### A target minimum direct gap among crystals of space group Cm

To find which of 12 crystals of space group Cm has a minimum direct gap of 0.91 eV within 0.06 eV, we run rVV10 calculations in the unnamed plane-wave code, one candidate at a time. Earlier calculations give the formation energy of each candidate, as listed below.

```
candidate      formation energy (eV/atom)
GeSn3O4                            −1.281
BiSb3Te2Se4                        −0.244
Sn3Pb3Te3SeS2                      −0.462
Sn4NClF4                           −1.529
NaCNO                              −1.033
W3Te5O                             −0.220
Zr3HfSe12                          −1.009
Sc4Te5Se                           −1.096
AlB2PN2                            −0.587
W4Te5S3                            −0.289
Mo5Te2Se8                          −0.503
Ge7SnSe8                           −0.288
```

Earlier results for crystals of space group Cm show that those with a higher formation energy mostly have a smaller minimum direct gap, which helps guide the choice here.

The first candidate is W4Te5S3, with a minimum direct gap of 1.00 eV. With the result above the target, we try W3Te5O, whose formation energy of −0.220 eV/atom is higher. Its result is 0.83 eV. The value falls short, so we move to BiSb3Te2Se4, with a lower formation energy of −0.244 eV/atom, and obtain 0.24 eV. Contrary to expectation, BiSb3Te2Se4 takes us further from the target. The formation energy is evidently not the whole story, and the search continues. Since the result is below the target, the next candidate should have a lower formation energy. We pick Ge7SnSe8 (−0.288 eV/atom), which gives 0.88 eV. With 0.88 eV, Ge7SnSe8 reaches the target of 0.91 eV, after four runs.